Calculations with PBEsol in VASP 6.6.1 were performed for one candidate at a time, to identify which of 8 films with (100) faces has a work function of 5.43 eV within 0.06 eV.

Values of the mean nearest-neighbour distance from earlier calculations are collected below for all candidates.

| candidate | crystal structure | film | mean nearest-neighbour distance (Å) |
|---|---|---|---|
| Sr2CdSnP2(100) | – | 9 Å, Cd at the surface | 2.59 |
| TiVO4(100) | P-42_1m | 6.8 Å | 1.82 |
| NbNi3(100) | Pmmn | 8.4 Å | 2.48 |
| InAu2Sn(100) | Pmn2_1 | 6.1 Å | 2.75 |
| NaMnSb(100) | P4/nmm | 8.7 Å | 2.72 |
| CaAg(100) | Cmcm | 6.1 Å | 2.93 |
| FeCo2WP2(100) | Pmn2_1 | 5.4 Å | 2.22 |
| NbSiAs(100) | P4/nmm | 10.4 Å | 2.56 |

Within films with (100) faces, earlier results link a larger mean nearest-neighbour distance to a smaller work function in most cases. The candidates were chosen on this basis.

The search starts with CaAg(100), which gives 3.28 eV.

This is below the target, so a crystal with a smaller mean nearest-neighbour distance was chosen next: TiVO4(100), whose mean nearest-neighbour distance is 1.82 Å. It gives 5.39 eV.

This crystal meets the criterion, and the search stops here.